We are looking for a crystal with a volume per atom of 24.080 Å³, give or take 0.700 Å³, among 11 crystals of space group C2. Each candidate is calculated in turn with PBEsol, using VASP 6.6.1.

Known values of mean atomic mass for all candidates:

```
candidate      mean atomic mass (u)
Cu2IN                         67.00
Na2TaNbO6                     41.58
HfTaSi2Ge2                    93.48
Si4Sn                         46.21
TiNbSi3Ge                     49.61
CdGe2SnO7                     44.40
CsLiMn3O6                     36.42
CdAg2SnTe2Se2                107.50
Fe2NCl                        40.29
ZrHfO4                        55.62
Ge2SeS3                       53.40
```

The choice is steered by earlier results for crystals of space group C2, in which mean atomic mass and volume per atom mostly rise together, a higher mean atomic mass going with a larger volume per atom. The calculation for Si4Sn, the first candidate, gives 22.471 Å³. Since that is too low, Ge2SeS3 is run next for its higher mean atomic mass (53.40 u). It gives 24.289 Å³. That matches the target of 24.080 Å³. Search closed after two runs.